Effective electron mass of KLiH2S2 (P-4m2) as a function of pressure

The workflow varies the pressure for KLiH2S2 (P-4m2). It stops when the calculated effective electron mass is within 0.010 mₑ of 0.260 mₑ. All runs use PBEsol in VASP. Calculations are restricted to the settings 0, 4, 8, 12 and 16 GPa.

Run one uses 12 GPa. It yields 0.296 mₑ.

The first value exceeds the target. To find the direction, a second run is made at 16 GPa. Its result is 0.257 mₑ. The run at 16 GPa gives 0.257 mₑ. This meets the target of 0.260 mₑ. The search took two runs.